Mean nearest-neighbour distance of Ba3ZrTi2O9 (Pmm2) as a function of biaxial strain in the (001) plane, and where it meets the target

At what biaxial strain in the (001) plane does the mean nearest-neighbour distance of Ba3ZrTi2O9 (Pmm2) come to 2.1292 Å, within 0.0010 Å? The runs below, done with PBE in VASP, answer this. I should say that runs are possible at 0, +1.2, +2.4 and +3.6 % and at nothing in between.

The first run was at +3.6 %, with a result of 2.1548 Å.

Up to now the value is too high. It is known that stretching a crystal usually moves its atoms apart. Following that, the search moves on to +1.2 %, where the result is 2.1395 Å.

Drawing a straight line through the last two results puts the target at roughly -0.4 %. The closest setting I could use was 0 %, and it gave 2.1292 Å.

That meets the target within the tolerance, so there was no need to go further. In all, the search used three runs.